The task: find the biaxial strain in the (100) plane at which ZrHfCl8 (P-1) has a density of 3.366 g/cm³, to within 0.005 g/cm³. Each run is a PET-MAD-S 1.6+D3(BJ) calculation in UPET. Keep in mind that runs can be done at -3.6, -2.4, -1.2 and 0 % and nowhere in between.

At −2.4 %, the first result is 3.448 g/cm³. Because stretching a crystal usually lowers its density, a value that is too high points to 0 %. That run gives 3.366 g/cm³. This meets the target of 3.366 g/cm³: 0 % gives 3.366 g/cm³, and the search ends after two runs.